### Searching crystals that contain platinum for a desired mean nearest-neighbour distance

Our target is a mean nearest-neighbour distance of 2.5833 Å, within 0.0200 Å, among 13 crystals that contain platinum. Candidates are calculated one at a time with CHGNet 0.3.0 in the chgnet package. The table below gives the mean atomic mass of each candidate, which is known beforehand.

| candidate | mean atomic mass (u) |
|---|---|
| Co3Ni4Pd8Pt (R3m) | 91 |
| FeCo2Pt (P2/m) | 92 |
| Fe2Ni5Pt (Cmmm) | 75 |
| GdPtBi (half-Heusler) | 187 |
| VPt3 (I4/mmm) | 159 |
| Pt3IrSi4 (Pm) | 111 |
| TiPtSn (half-Heusler) | 121 |
| PtSi2SnC2 (Imm2) | 66 |
| Al2NiPt (P4/mmm) | 77 |
| Ag2Pt3Ru5 (Cmmm) | 131 |
| Sr2CdPt2 (Immm) | 136 |
| ScPt3 (Cu3Au type) | 158 |
| Zr2TiPtSi4 (Pm) | 67 |

In earlier results for crystals that contain platinum, candidates with a higher mean atomic mass mostly also had a larger mean nearest-neighbour distance, so we let the mean atomic mass steer the search. First in line is Sr2CdPt2. Its mean nearest-neighbour distance is 2.9227 Å. The result exceeds the target, which points to a lower mean atomic mass. We therefore take Al2NiPt (77 u) and obtain 2.5575 Å. To bring the result up, we pick a crystal with a higher mean atomic mass, namely Co3Ni4Pd8Pt (91 u), and obtain 2.5917 Å. The result falls within the tolerance, so this is the crystal the search was after.